Solution: choosing one of the crystals that contain lanthanum by its mean nearest-neighbour distance

Question: which of these 12 crystals that contain lanthanum reaches a mean nearest-neighbour distance of 2.67 Å, within 0.03 Å? I answer it by calculating candidates one by one with PBEsol in VASP.

The mean atomic mass of each candidate is already known and listed below.

\begin{tabular}{lrr}
\hline
candidate & structure & mean atomic mass (u) \\
\hline
NaLaTiSnO6 & P4mm & 42 \\
KLaSnBiO6 & F-43m & 60 \\
LaMn2Ag3 & P6/mmm & 95 \\
LaAl2BiO6 & R32 & 50 \\
LaCeCl6 & P-6 & 61 \\
LaCrSi & P4/nmm & 73 \\
LaSn2Pb & P4/mmm & 146 \\
CsLaTiNbO6 & F-43m & 51 \\
BaLaAgTeO6 & F-43m & 61 \\
Li2La2Ge3 & Cmcm & 73 \\
LaScAlBiO6 & R3 & 52 \\
CaLaNi2O6 & Fm-3m & 39 \\
\hline
\end{tabular}

I choose using a trend from earlier results for crystals that contain lanthanum: where the mean atomic mass is higher, the mean nearest-neighbour distance is mostly larger as well.

1. For CaLaNi2O6, my first candidate, I obtain 2.03 Å.
2. To bring the value up I need a higher mean atomic mass, so I calculate LaCrSi (73 u) and find 2.66 Å.

LaCrSi gives 2.66 Å, which lies within the tolerance. So the answer is LaCrSi, found in two runs.